## A crystal with a set longitudinal speed of sound, sought among crystals of four elements

Target: a longitudinal speed of sound of 5.933 km/s, within 0.100 km/s, among 13 crystals of four elements. Each candidate is calculated in turn with PET-OMat-S in UPET 0.3.1. Values of mean nearest-neighbour distance from earlier calculations are given for each candidate in the table below.

| candidate | structure | mean nearest-neighbour distance (Å) |
|---|---|---|
| Al2In4Sb3As3 | P3m1 | 2.66 |
| Nb8GaNi2Si | P422 | 2.59 |
| CoNi2IrSi8 | P4mm | 2.35 |
| Sc4GaInN6 | Cm | 2.09 |
| LaAlAu3Si | P2/m | 2.78 |
| Fe12CoNiPt2 | I4/mmm | 2.49 |
| MgCdSeS | P3m1 | 2.53 |
| Nb4MoCN4 | R3m | 2.19 |
| CoNiPt6Si8 | Cm | 2.37 |
| InHgPSe | R3m | 2.57 |
| AlIn2As2P5 | R3m | 2.44 |
| Ga3In4Sb4As3 | Cm | 2.64 |
| Zr2HfSn3N8 | C2/m | 2.14 |

Previous results for crystals of four elements indicate that a larger mean nearest-neighbour distance mostly comes with a lower longitudinal speed of sound. Candidates were chosen with this in mind.

The search starts with LaAlAu3Si, for which a longitudinal speed of sound of 3.695 km/s is obtained. Too low. Next comes CoNiPt6Si8, whose mean nearest-neighbour distance is smaller (2.37 Å). Result: 4.963 km/s. To bring the result up, Nb4MoCN4 is calculated next, with a smaller mean nearest-neighbour distance of 2.19 Å. It gives 6.535 km/s. Too high. Next comes CoNi2IrSi8, whose mean nearest-neighbour distance is larger (2.35 Å). Result: 5.993 km/s. This crystal is the one sought, and the search ends.